The aim is to find, among 12 crystals of space group P3m1, a crystal whose minimum direct gap is 1.2 eV to within 0.1 eV. Candidates are calculated one after another using rSCAN in VASP. The geometries were not optimised in these runs but taken from relaxations performed with PBEsol. The table below gives the known mean atomic mass for every candidate.

| candidate | mean atomic mass (u) |
|---|---|
| InAlN2 | 42.45 |
| Ge2SnTe2Se | 99.69 |
| Zn2Cd4Se3S3 | 76.12 |
| ScIn3N4 | 55.68 |
| AlGa2P3 | 43.23 |
| Al3AsP2 | 36.30 |
| Zn2HgTe2Se | 110.92 |
| Cu2ICl | 72.36 |
| Al3P2N | 26.15 |
| AlGa2Sb3 | 88.62 |
| HgPb2Te2Se | 158.19 |
| Al2BAsP2 | 33.61 |

Among crystals of space group P3m1, a higher mean atomic mass has in earlier results mostly gone together with a smaller minimum direct gap. The search makes use of this tendency.

Calculation begins with Al2BAsP2, which gives 1.5 eV. The value lies above the target. Moving to a higher mean atomic mass, the next choice is AlGa2P3 (mean atomic mass: 43.23 u), with the result 2.4 eV. Against expectation, AlGa2P3 gives a value further from the target. Mean atomic mass evidently does not decide the outcome alone, and the search proceeds. Being too high, the last result points to a higher mean atomic mass. Ge2SnTe2Se, with 99.69 u, is calculated next and gives 0.4 eV. The straight line through the two most recent results reaches the target near a mean atomic mass of 77.11 u. Zn2Cd4Se3S3, with 76.12 u, is the closest candidate left. Its result is 1.2 eV. This candidate satisfies the target within the tolerance, which completes the search after four runs.